**Selecting from crystals of space group Cm that contain cobalt by shear modulus**

Which of 10 crystals of space group Cm that contain cobalt reaches a shear modulus of 44.7 GPa, within 0.9 GPa? To answer this, the shear modulus is computed with EAM in LAMMPS 22 Jul 2025 for one candidate at a time. The following table gives the mean nearest-neighbour distance of the candidates, taken from calculations made earlier.

```
candidate     mean nearest-neighbour distance (Å)
Al5CoPt                                    2.7030
Co4NiCu5                                   2.5068
Co4NiCu                                    2.4963
Fe3Co3Ni4Pd2                               2.5300
Fe3Co2Ni2                                  2.4480
Co5NiPd                                    2.4966
FeCo2Pd3                                   2.5863
Co2Ni3Cu2                                  2.4864
Ti2TaCo3                                   2.6082
Co2CuPt                                    2.5183
```

Earlier results for crystals of space group Cm that contain cobalt indicate that a larger mean nearest-neighbour distance mostly goes with a lower shear modulus, and the workflow uses this to choose among the candidates.

Starting the search, Fe3Co2Ni2 is calculated first and gives 49.9 GPa. This is too high, so the next candidate should have a larger mean nearest-neighbour distance. The choice is Co2Ni3Cu2, whose mean nearest-neighbour distance is 2.4864 Å, and it gives 72.4 GPa. Against the rule of thumb, the result for Co2Ni3Cu2 lies further from the target than before, so the mean nearest-neighbour distance does not account for everything. The search proceeds. With the last result too high, Al5CoPt is chosen next for its larger mean nearest-neighbour distance of 2.7030 Å. Its calculation gives 44.1 GPa. This crystal satisfies the target within the tolerance, which ends the search after three runs.